## Search among crystals of three elements for a target volume per atom

The aim is to find, among 13 crystals of three elements, one with a volume per atom of 13.7 Å³, within 0.7 Å³. Candidates are calculated one after the other with PBE in the unnamed code.

The mean atomic mass of every candidate is already known and is listed below.

| candidate | structure | mean atomic mass (u) |
|---|---|---|
| LiCo3Pt | Pm-3m | 75.8 |
| Sr4Ta2O | P4/nmm | 104.1 |
| AlGa3N2 | P3m1 | 44.0 |
| Hf3B2Cl4 | Immm | 77.7 |
| HfSbH5 | R-3m | 43.6 |
| TiPdSe4 | P2/m | 78.4 |
| Zn4SeS3 | P3m1 | 54.6 |
| SnPb3O4 | I4mm | 100.5 |
| La2SnO4 | I4mm | 65.8 |
| SnBiO2 | P6/mmm | 89.9 |
| Mg4TiN | F-43m | 26.5 |
| SiSeF2 | P6/mmm | 36.3 |
| Be2SeO4 | P1 | 23.0 |

Among crystals of three elements, a higher mean atomic mass has mostly gone with a larger volume per atom in earlier results. The search uses this as a guide. Run 1: LiCo3Pt, with a volume per atom of 19.0 Å³. This is too high, so the next candidate has a lower mean atomic mass: La2SnO4, with 65.8 u. It gives 17.4 Å³. Fitting a straight line to the last two points places the target near a mean atomic mass of 42.7 u. HfSbH5, with 43.6 u, is nearest among those left and yields 9.3 Å³. By a linear estimate, the target corresponds to a mean atomic mass of about 55.7 u. Among the remaining crystals, Zn4SeS3 at 54.6 u is closest. It gives 21.0 Å³. Linear estimate from the last two results: a mean atomic mass of about 47.7 u. The closest remaining candidate is AlGa3N2, at 44.0 u. Result: 14.0 Å³. With this result inside the tolerance, the crystal is identified and the search is complete after five runs.